Candidates for a given longitudinal speed of sound from crystals that contain rhodium

We look for a crystal among 10 crystals that contain rhodium whose longitudinal speed of sound is 4.89 km/s, to within 0.04 km/s. Each candidate is calculated in turn, using SevenNet-0 in SevenNet. For every candidate, the mean atomic mass is known in advance. It is listed below.

```
candidate   structure  mean atomic mass (u)
RhSb3            Im-3                117.05
Co7Rh3Ru2        P321                 76.95
Ni2PtRh2Ru       C2/m                103.23
Al3CoRh2        P-3m1                 57.62
NbRh6Mo         P-6m2                100.79
Ni2Pt2RhRu         C2                118.59
LaLuRh6B4      P6/mmm                 81.22
NbCo3Rh3W       P-4m2                 95.28
Fe2Rh2N        P4/mmm                 66.30
RhIr2Mo          P3m1                145.82
```

The choice of candidates follows a trend seen in earlier results for crystals that contain rhodium. In these, a higher mean atomic mass usually comes with a lower longitudinal speed of sound.

1. Candidate one is RhSb3. Its calculated longitudinal speed of sound is 3.91 km/s.
2. The result falls short of the target. So we choose Fe2Rh2N, whose mean atomic mass is lower at 66.30 u. Its result is 5.96 km/s.
3. A straight line through the last two results puts the target at a mean atomic mass of about 92.79 u. Of the crystals left, NbCo3Rh3W comes nearest with 95.28 u, and it gives 4.87 km/s.

The tolerance is met by this crystal. The search took three runs in total.